# Matching a wanted effective electron mass within crystals of space group Fd-3m

We search 9 crystals of space group Fd-3m for an effective electron mass of 0.7 mₑ, allowing 0.1 mₑ. The effective electron mass of each candidate is computed separately with r2SCAN in VASP 6.6.1. Earlier calculations give the band gap of each candidate:

\begin{tabular}{lr}
\hline
candidate & band gap (eV) \\
\hline
Ge3N4 & 2.636 \\
Si3N4 & 4.025 \\
Sc2Zr2O7 & 2.339 \\
Sc2Hf2O7 & 2.866 \\
WN2 & 0.858 \\
Sn3N4 & 0.932 \\
V2Si2O7 & 1.506 \\
Hf3N4 & 1.309 \\
SnS2 & 1.535 \\
\hline
\end{tabular}

Candidates are chosen using a trend seen in earlier results for crystals of space group Fd-3m. Those with a larger band gap mostly show a larger effective electron mass.

Starting with WN2, we obtain 0.2 mₑ. Too low. The next choice is Sc2Zr2O7, whose band gap of 2.339 eV is larger, and its result is 0.7 mₑ. With 0.7 mₑ, Sc2Zr2O7 reaches the target of 0.7 mₑ after two runs.